For NbCrSiC (R3m), I searched for the biaxial strain in the (0001) plane that gives an in-plane stress of -4.54 GPa within 0.60 GPa, using calculations with PBEsol in VASP 6.6.1. Runs were possible only at -2, -1, +1 and +2 %, so I had to choose from these values.

I started at +2 % and got 5.43 GPa. Because more stretching needs more tensile stress, and my value was too high, I tried +1 % next and obtained 2.83 GPa. From a linear estimate based on the last two runs, the target should be at about -1.8 %. I ran the closest available setting, -2 %, and got -6.15 GPa. A straight line through the last two runs reaches the target at about -1.5 %. The nearest setting I could use was -1 %, and it gave -3.02 GPa. I found no setting that works. The neighbouring settings -2 % and -1 % give results on either side of -4.54 GPa, yet both are outside the tolerance. Of the two, -1 % comes closest with -3.02 GPa, and a linear estimate puts the target at about -1.5 %.